The aim is to identify the strain along [100] under uniaxial stress for which the transverse strain of In2SiGeO7 (Cm) equals 0.37 % to within 0.05 %. This is addressed by calculations with VASP at the PBEsol level. Runs can be carried out at -1.5, -0.75, +0.75 and +1.5 % and at no other settings.

The initial run is performed at −1.5 % and gives 0.50 %. It is known that a crystal that is stretched in one direction usually shrinks across it. With the value so far too high, +0.75 % was therefore calculated next, giving −0.24 %. As the results at −1.5 % and +0.75 % lie on opposite sides of the target, −0.75 % is tried next, yielding 0.25 %. No setting was found within the tolerance. The target, 0.37 %, falls between the values for the neighbouring settings −1.5 % and −0.75 %, of which −0.75 % comes closest with 0.25 %. A straight line between them gives the target at approximately −1.11 %.